# Which of the crystals that contain lutetium has the wanted minimum direct gap

Goal: among 10 crystals that contain lutetium, find one whose minimum direct gap is 2.9 eV within 0.1 eV. Method: LDA calculations in FLEUR, one candidate after another. The structures used here are not relaxed with the same method. They were relaxed earlier with PBE.

For every candidate, the mean atomic mass is already known. It is listed in the table below.

```
candidate,structure,mean atomic mass (u)
CsLuS2,R-3m,93.0
LaLuMgO4,I4mm,57.5
LuScO3,P3m1,53.6
LuAlO3,P3m1,50.0
LaLuF6,P2/m,53.5
KLuS2,R-3m,69.5
Lu2In3N5,Immm,76.4
LuYAl2O6,P-3m1,41.4
KLuTeS,R3m,93.4
LaLuAl2O6,P4/mmm,46.4
```

Among crystals that contain lutetium, a higher mean atomic mass mostly goes with a smaller minimum direct gap, as earlier results show. We use this to choose among the candidates.

1. The first calculation is for LaLuAl2O6 and gives 3.6 eV.
2. Too high. Following the rule of thumb, we pick LuScO3, with a higher mean atomic mass of 53.6 u. The result is 3.8 eV.
3. Here the rule of thumb fails. The result for LuScO3 moved away from the target, so the mean atomic mass is not the whole story. We keep searching. To lower the result, we choose a higher mean atomic mass. The candidate KLuS2 (69.5 u) gives 3.0 eV.

No further crystals need to be checked, because this result is within the tolerance. This crystal is the one that was looked for.